LaAs (rock salt): the biaxial strain in the (001) plane for a given maximum zone-centre phonon frequency without LO shift

The question is which biaxial strain in the (001) plane brings the maximum zone-centre phonon frequency without LO shift of LaAs (rock salt) to 96 cm⁻¹ within 2 cm⁻¹. It is answered by runs with CHGNet 0.3.0 in the chgnet package. The available settings are limited to -3.6, -2.4, -1.2 and 0 %.

The first run is at −3.6 % and gives 114 cm⁻¹. The first run used an end setting. Its result is too high. So the remaining candidates all lie on one side. The run at −2.4 % comes next. It yields 95 cm⁻¹. This is within the tolerance of the target. The search ends with two runs in total.